# Selecting crystals of three elements by longitudinal speed of sound

This entry seeks, among 13 crystals of three elements, one with a longitudinal speed of sound of 5.331 km/s, within 0.200 km/s. The longitudinal speed of sound is calculated for one candidate at a time with SevenNet-l3i5 in SevenNet.

From earlier calculations, the mean nearest-neighbour distance of every candidate is already known:

| candidate | structure | mean nearest-neighbour distance (Å) |
|---|---|---|
| CdSiN2 | P3m1 | 1.84 |
| Na2BeO2 | I4/mmm | 1.81 |
| Ta3Si5Ge | C2 | 2.58 |
| HfTiBr6 | Fm-3m | 2.62 |
| CeZr3O8 | Pm-3m | 2.25 |
| In2BiSe4 | P4/nnc | 2.69 |
| CaHf2O5 | Cmcm | 2.06 |
| CoNiRu2 | Pmmm | 2.57 |
| CoNi2Pt | P2/m | 2.55 |
| ScAlN2 | P4/mmm | 2.17 |
| Ti7NiSi8 | Pm | 2.46 |
| AlIn3N4 | P-43m | 2.02 |
| TiVN2 | Pmm2 | 2.08 |

In earlier results for crystals of three elements, crystals whose mean nearest-neighbour distance is larger mostly had a lower longitudinal speed of sound. The search follows this rule within the family.

For CoNiRu2, the first candidate, the calculation gives 5.821 km/s. With the result too high, HfTiBr6 is chosen for its larger mean nearest-neighbour distance of 2.62 Å. It returns 3.811 km/s. With the result too low, Ta3Si5Ge is chosen for its smaller mean nearest-neighbour distance of 2.58 Å. It returns 5.379 km/s. The search ends here, since this crystal meets the target of 5.331 km/s.